Finding the biaxial strain in the (0001) plane for a target minimum optical phonon frequency in TaNbC2 (P-6m2)

The goal is the biaxial strain in the (0001) plane at which TaNbC2 (P-6m2) has a minimum optical phonon frequency of 127 cm⁻¹, to within 1 cm⁻¹. Runs use PET-OMat-S in UPET. Only the settings -2.4, -1.6, -0.8 and 0 % are available for runs.

Starting at 0 %, the result is 124 cm⁻¹.

Since the first run already sat at the end of the range and fell short of the target, only settings on one side are left. Next is -0.8 %: 128 cm⁻¹. With this result inside the tolerance, the search is complete.